The biaxial strain in the (010) plane at which Al3Ga2InP6 (Pm) reaches the band gap I was after

For Al3Ga2InP6 (Pm), I searched for the biaxial strain in the (010) plane that sets its band gap to 1.29 eV, within 0.01 eV, using PBEsol in VASP 6.6.1. Only the following settings could be computed: 0, +0.5, +1 and +1.5 %.

At 0 %, the result is 1.40 eV. At the edge of the available range, the first setting gives a value above the target. The search is thus restricted to one side. Setting +1 % is tried next and yields 1.34 eV. A straight line through the last two runs reaches the target at about +1.83 %. The nearest setting available is +1.5 %, and it gives 1.29 eV. This is within the tolerance, so the search is over.

The following table collects each of the runs mentioned so far, from first to last.

| strain (%) | band gap (eV) |
|---|---|
| 0 | 1.40 |
| 1 | 1.34 |
| 1.5 | 1.29 |